# The density of Os (hcp) as a function of pressure: locating the target

The question for Os (hcp) is at which pressure its density reaches 22.44 g/cm³, within 0.02 g/cm³. We are answering it with PBE calculations in VASP. The available settings are 0, 2, 4 and 6 GPa, and nothing in between can be run.

The first run, at 0 GPa, gives 22.13 g/cm³. So far the result is too low. Since pressure raises the density, we moved to 2 GPa next, and that gave 22.24 g/cm³. A straight line through the last two runs reaches the target at about 5.6 GPa. The nearest setting we can use is 6 GPa, which gives 22.45 g/cm³. With that inside the tolerance, we can stop. The search used three runs altogether.

Below is the complete list of runs, kept in the order they were made.

| pressure (GPa) | density (g/cm³) |
|---|---|
| 0 | 22.13 |
| 2 | 22.24 |
| 6 | 22.45 |